The search covers 13 crystals of the NiAs type, with the goal of a transverse speed of sound of 1.332 km/s within 0.100 km/s. One candidate at a time is calculated with PET-OMAD-S, run in UPET 0.3.1.

The table below gives the volume per atom of each candidate, taken from earlier calculations.

```
candidate	volume per atom (Å³)
ScSe	19.91
SiC	8.34
BaO	20.15
SnTe	31.59
ScS	17.37
GaAs	18.98
ScTe	24.54
SiSn	22.14
AlRh	13.83
InP	20.74
AlRu	13.76
SiGe	17.59
NbAs	17.27
```

Earlier results for crystals of the NiAs type show that those with a larger volume per atom mostly have a lower transverse speed of sound. This trend guides the choice of the next candidate.

The first calculation, for SiSn, yields a transverse speed of sound of 2.064 km/s.

To bring the value down toward the target, we move to a larger volume per atom with ScTe, whose volume per atom is 24.54 Å³. Its result is 2.112 km/s.

Against the rule of thumb, ScTe gave a value further from the target. The volume per atom alone does not decide the outcome, and the search goes on. To bring the value down toward the target, we move to a larger volume per atom with SnTe, whose volume per atom is 31.59 Å³. Its result is 1.361 km/s.

This crystal is therefore the one that was looked for, and the search ends here.